## Screening crystals that contain silicon for a target longitudinal speed of sound

Among 10 crystals that contain silicon, we want one with a longitudinal speed of sound of 7.2 km/s, accepting a deviation of up to 0.1 km/s. The candidates are run one by one with PET-OMAD-S+D3(BJ) in UPET 0.3.1. Below are the values of volume per atom for all candidates, as obtained in earlier calculations.

| candidate | volume per atom (Å³) |
|---|---|
| ZrSi5C6 (P31m) | 11.0 |
| Si7SnC8 (Pm) | 10.8 |
| Si7SnC8 (R3m) | 10.8 |
| SiGe5N8 (R-3m) | 9.5 |
| Si7PbC8 (Pm) | 11.0 |
| Si3Ge2SnN8 (Pm) | 11.7 |
| ZrSi7C8 (Pm) | 10.8 |
| TiSiC2 (P6_3mc) | 11.4 |
| Si7GeC8 (Pm) | 10.4 |
| ZrSiC2 (P6_3mc) | 12.9 |

Earlier results for crystals that contain silicon show that those with a larger volume per atom mostly have a lower longitudinal speed of sound. We use this to guide the choice of candidates.

1. The search begins with ZrSi5C6, with a longitudinal speed of sound of 9.8 km/s.
2. The target lies lower, so we went to a crystal with a larger volume per atom: ZrSiC2, at 12.9 Å³, which gives 7.2 km/s.

That matches the target of 7.2 km/s within the tolerance, and the search ends after two runs.